## Search for a chosen volume per atom among crystals that contain lead

A volume per atom of 12.03 Å³, within 0.90 Å³, is sought among 12 crystals that contain lead. Candidates are calculated one after another with r2SCAN+rVV10 in the unnamed plane-wave code. For all candidates, the mean atomic mass is known in advance. The values are as follows.

| candidate | mean atomic mass (u) |
|---|---|
| La2ZrPbO6 (R-3) | 67 |
| PbBr2 (P3m1) | 122 |
| TiPbTeO2 (I4mm) | 83 |
| MgPbS2 (I4/mcm) | 74 |
| SnPbAs2 (R3m) | 119 |
| SrHf2PbO6 (Imm2) | 75 |
| BaHf2PbO6 (Imm2) | 80 |
| CdPbI4 (P3m1) | 138 |
| ScPbPBr2 (P-6m2) | 89 |
| PbO (P4/nmm) | 112 |
| AgPbBrO (P4/nmm) | 103 |
| LaNbAlPbO6 (P4/nmm) | 56 |

For crystals that contain lead, earlier results link a higher mean atomic mass with a larger volume per atom in most cases. The choice of the next candidate followed this rule.

First, AgPbBrO is tried. It gives a volume per atom of 26.42 Å³.

This is too high. A crystal with a lower mean atomic mass is next. This is La2ZrPbO6, with a mean atomic mass of 67 u. It gives 16.11 Å³.

The result is above the target. So the next candidate has a lower mean atomic mass: LaNbAlPbO6, at 56 u. It gives 12.12 Å³.

This is the crystal that was looked for. No further crystals were checked.